The strain normal to the plane of Ni3IrSi8 (R-3m) as a function of biaxial strain in the (0001) plane

At what biaxial strain in the (0001) plane is the strain normal to the plane of Ni3IrSi8 (R-3m) equal to −0.857 %, within 0.200 %? We settle this with PBE calculations in VASP. Only the settings -2.4, -1.2, +1.2 and +2.4 % can actually be computed here.

A first run at −1.2 % comes out at 1.065 %.

So far the result is too high. We know that a crystal that is stretched in a plane usually gets thinner across it. That points us to +2.4 %, and this run gives −1.491 %.

A straight line through the last two runs reaches the target at about +1.5 %. The nearest available setting is +1.2 %, and it gives −0.773 %.

That meets the target, so we stop after three runs.